## Selection of a crystal from crystals of space group P3m1 that contain nitrogen by its bulk modulus

This search covers 10 crystals of space group P3m1 that contain nitrogen. It looks for a bulk modulus of 280.53 GPa, within 9.00 GPa. Each run is a MACE-MPA-0 calculation in MACE for a single candidate.

The following table gives the formation energy of the candidates. These values come from earlier calculations.

| candidate | formation energy (eV/atom) |
|---|---|
| Ti5NbC3N3 | -1.2716 |
| Al6AsP2N3 | -0.7487 |
| Ti3Al2MoN2 | -0.9887 |
| Al3In3As4N2 | -0.2029 |
| In4SbAsN2 | 0.1759 |
| AlIn3Sb3N | 0.1229 |
| GaInSbN | 0.0741 |
| Hf2Mo2CN3 | -0.6628 |
| MgGeBiN | -0.1254 |
| ZrHf2Nb3N6 | -1.3992 |

The choice of candidates relies on earlier results for crystals of space group P3m1 that contain nitrogen. There, the bulk modulus mostly falls as the formation energy rises. Those with a higher formation energy mostly have a lower bulk modulus. Run 1: MgGeBiN. Result: 33.63 GPa. Since the value is too low, ZrHf2Nb3N6 follows. Its formation energy of -1.3992 eV/atom is lower. The calculation gives 284.24 GPa. The condition is fulfilled by this crystal. No further candidates are examined.